### Determination of the share of Li replaced by Na at which LiAlO2 (P4_12_12) attains a target lattice parameter a

It was to be determined at which share of Li replaced by Na the lattice parameter a of LiAlO2 (P4_12_12) comes to 5.402 Å within 0.009 Å. Calculations were performed with the unnamed code at the PBE level. Calculations can be performed only at the following settings: 0, 25, 50, 75 and 100 %.

The search was started at 25 %. The result was 5.278 Å.

With the value below the target and only one run available, a second point was required. At 0 %, 5.223 Å was obtained.

A linear estimate from the two most recent runs gives about 81 %. Since 75 % is the nearest available setting, it was used. The result was 5.364 Å.

The last two results, joined by a straight line, place the target at about 95 %. At 100 %, the nearest setting available, 5.403 Å was obtained.

This lies within the tolerance, and the search is ended.